Which of 12 crystals that contain tin reaches an elastic constant C11 of 236 GPa, within 9 GPa? To answer this, the elastic constant C11 is computed with SevenNet-0 in SevenNet for one candidate at a time. The table below lists the mean nearest-neighbour distance of each candidate, as known from earlier calculations.

| candidate | structure | mean nearest-neighbour distance (Å) |
|---|---|---|
| ZnCdSn2O4 | P4/mmm | 2.4108 |
| Cs2SnPbF6 | P4/mmm | 2.6076 |
| VSn3TeS7 | R3m | 2.5120 |
| LuHgSn | half-Heusler | 2.9642 |
| BaSnSO2 | P4/mmm | 2.3961 |
| AgAu2Sn3 | R-3c | 2.8885 |
| MgAg4Sn | F-43m | 2.9485 |
| Ti3SnPb2O9 | P-3m1 | 2.1408 |
| MoSnPbO6 | P312 | 2.0421 |
| HfZn2SnO6 | R3 | 2.0310 |
| Si3GeSn2 | P3m1 | 2.4949 |
| Mg2SnSe3 | P-3m1 | 2.8189 |

For crystals that contain tin, a larger mean nearest-neighbour distance has mostly been found together with a lower elastic constant C11 in earlier results. The search uses this to decide which candidate to calculate next. For Cs2SnPbF6, the first crystal calculated, the elastic constant C11 is 77 GPa. The result falls short of the target, so the search moves to HfZn2SnO6, whose mean nearest-neighbour distance of 2.0310 Å is smaller. It gives 286 GPa. A straight line through the last two results puts the target at a mean nearest-neighbour distance of about 2.1689 Å. Of the remaining candidates, Ti3SnPb2O9 comes closest with 2.1408 Å, and it gives 282 GPa. Since the result lies above the target, a crystal with a larger mean nearest-neighbour distance is taken next: BaSnSO2, at 2.3961 Å, which gives 179 GPa. The search finishes without success after four runs. The computed values, read together with the selection rule, narrow the expected mean nearest-neighbour distance to the range from 2.1408 Å to 2.3961 Å, and no candidate that has not yet been run lies within it. The closest of the completed calculations was for Ti3SnPb2O9, which gave 282 GPa.